**Search for a target effective hole mass among crystals that contain cadmium**

Among 9 crystals that contain cadmium, a crystal with an effective hole mass of 0.298 mₑ, within 0.060 mₑ, is sought. Candidates are calculated one after another with optB88-vdW, using CP2K. Earlier calculations provide the minimum direct gap for every candidate. These values are given in the following table.

| candidate | structure | minimum direct gap (eV) |
|---|---|---|
| CsCdCl3 | cubic perovskite | 2.1 |
| Na2Cd3Se4 | P-43m | 0.8 |
| Y2CdS4 | spinel | 1.1 |
| CdH2O2 | P-3m1 | 2.0 |
| CdSe | wurtzite | 0.4 |
| CsLuCdS3 | Cmcm | 2.6 |
| CdS | zinc blende | 0.9 |
| CdGe2Br6 | P-3m1 | 2.2 |
| Ca2CdSnF8 | P4mm | 3.3 |

For crystals that contain cadmium, the effective hole mass is mostly larger where the minimum direct gap is larger, according to earlier results. This relation informs the selection.

The first candidate is CdSe, with a calculated effective hole mass of 0.154 mₑ. This is below the target, so a crystal with a larger minimum direct gap is taken next. The choice is Na2Cd3Se4, whose minimum direct gap is 0.8 eV, and it gives 0.291 mₑ. This satisfies the tolerance, so the crystal is the one sought. The search required two runs in total.